**W3Mo (R-3m) with the biaxial strain in the (0001) plane varied to match a required density**

We wanted to find the biaxial strain in the (0001) plane at which the density of W3Mo (R-3m) came to 16.309 g/cm³, within 0.030 g/cm³, and answered this with PBE calculations in VASP. Only -1, 0, +1 and +2 % were open to calculation, so the answer had to be chosen from among these values.

We began at 0 % and obtained 16.716 g/cm³.

Given a value that was too high, and given that stretching a crystal usually lowers its density, the search moved to +1 %. The calculation returned 16.518 g/cm³.

The linear estimate from the last two runs was about +2.1 %. The closest setting available was +2 %, and it gave 16.318 g/cm³.

The result was close enough to 16.309 g/cm³, within the tolerance, and the search stopped here.